Determination of the biaxial strain in the (001) plane that yields a prescribed density in CoNi3Si8 (P4/mmm)

Calculations with PET-OMAD-S in UPET 0.3.1 are used to find the biaxial strain in the (001) plane for which CoNi3Si8 (P4/mmm) attains a density of 4.956 g/cm³, to within 0.007 g/cm³. The settings considered here are restricted to -1, 0, +1 and +2 %.

At -1 %, a value of 4.998 g/cm³ is obtained. It is known that stretching a crystal usually lowers its density. With the current value too high, the calculation was therefore repeated at +1 %, which yielded 4.910 g/cm³. A straight line through the last two runs reaches the target at about 0.0 %. The nearest available setting, 0 %, gives 4.955 g/cm³. With this value, the target of 4.956 g/cm³ is met within the tolerance, so the search was ended after three runs.